For Ti3Cu5Mo2 (P3m1), the question was at which pressure its mean nearest-neighbour distance would equal 2.55 Å, within 0.01 Å. It was answered with r2SCAN calculations run in VASP. Only 0, 5, 10 and 15 GPa were available as settings for the runs.

The search began at 0 GPa, which gave 2.63 Å. At this point the result was too high. It is known that pressure usually brings the atoms closer together, so the search moved to 10 GPa. This gave 2.58 Å. A linear estimate from the last two runs put the target at about 16.0 GPa, so the next run was at 15 GPa, the closest setting available. It gave 2.55 Å. Since this lay within the tolerance, the search was complete.